To find where the shear modulus of ZrO2 (P4_2/nmc) equals 91.1 GPa within 2.0 GPa, we vary the pressure and calculate each setting with r2SCAN in VASP. We compute this quantity only at 0, 5, 10, 15 and 20 GPa.

Starting at 15 GPa, we obtain a value of 112.1 GPa.

A second run at 20 GPa gives 120.4 GPa. It is needed because the first value is too high and one run does not show which way to move.

The straight line through the two most recent points crosses the target at roughly 2.3 GPa. Running at 0 GPa, as close as the settings allow, gives 73.7 GPa.

We place the next run at 10 GPa, between 0 GPa and 15 GPa, whose results bracket the target, and obtain 102.6 GPa.

From a linear estimate, the target lies at about 6.0 GPa. The nearest setting we can use is 5 GPa, and it yields 90.4 GPa.

The result meets the tolerance, and no further runs are needed.